Which of the films that contain titanium has the ionisation energy I am after

Goal: among 12 films that contain titanium, one with an ionisation energy of 6.73 eV, within 0.10 eV. I run PBEsol in GPAW 26.7.0 on the candidates one after the other. From earlier calculations I already have the mean nearest-neighbour distance of each candidate:

| candidate | crystal structure | film | mean nearest-neighbour distance (Å) |
|---|---|---|---|
| ZrTiO4(001) | I4_1/a | 5.2 Å | 1.881 |
| HfTiO4(001) | P2_1 | 15.2 Å | 1.942 |
| TiO2(010) | P2_1/c | 4.9 Å | 1.807 |
| SrCaTi2O6(100) | I-42m | 5.4 Å | 1.948 |
| Sr2TiO4(001) | I4/mmm | 6.3 Å | 2.150 |
| La2MgTiO6(010) | P2_1/c | 11.1 Å | 2.027 |
| Sr2TiSnO6(100) | I4/m | 5.6 Å | 2.005 |
| Cs2TiCl6(111) | Fm-3m | 5.9 Å | 2.601 |
| TiGeO4(001) | P2_1/c | 9.8 Å | 1.846 |
| Ti2C(001) | Fd-3m | 4.3 Å | 2.079 |
| Ti2CO2(100) | I-4m2 | 9.8 Å | 1.884 |
| KTiPBr(11-20) | R3m | 3.8 Å | 2.622 |

For films that contain titanium, earlier results suggest that when the mean nearest-neighbour distance is larger, the ionisation energy is mostly lower. That guides my next pick. I started with Ti2C(001) and got 3.86 eV. That falls short, so I went to a smaller mean nearest-neighbour distance with TiO2(010) (1.807 Å): 6.69 eV. That matches 6.73 eV within tolerance, so I have my crystal.